The goal is to find the pressure at which the maximum zone-centre phonon frequency without LO shift of Zr3Ni3Sb4 (I-43d) comes to 298 cm⁻¹, give or take 1 cm⁻¹. The tool for this is r2SCAN, run in the unnamed plane-wave code. Runs were possible at a fixed set of values, namely 0, 2.5, 5 and 7.5 GPa.

At 2.5 GPa, the first calculation yields 281 cm⁻¹. Too low, then. One point alone does not reveal the direction, so the next run is at 0 GPa. It returns 273 cm⁻¹. A linear estimate from the last two runs puts the target near 7.8 GPa. We run at 7.5 GPa, the nearest setting. The result is 297 cm⁻¹. That counts as a match for 298 cm⁻¹. The search stops after three runs.